The pressure is varied until the lattice parameter c of MgZn3O4 (Pm) lies within 0.0010 Å of 5.6153 Å. The lattice parameter c is obtained with rigid-ion Morse in LAMMPS. Only the settings 0, 2, 4 and 6 GPa are available for calculation.

At 0 GPa, the first run yields 5.6474 Å. The last result was too high. The relevant physical fact is that pressure usually shortens the lattice parameters. Accordingly, 2 GPa was chosen next. This run gave 5.6295 Å. The last two runs, joined by a straight line, point to about 3.6 GPa. The closest available setting, 4 GPa, gives 5.6181 Å. The change was in the right direction but too small. A run further on, at 6 GPa, gives 5.6132 Å. The search stops at the neighbouring settings 4 GPa and 6 GPa. The target of 5.6153 Å lies between the two results. Neither of them is within the tolerance. We report 6 GPa as the closest, with 5.6132 Å. A straight-line estimate between the two gives about 5.1 GPa.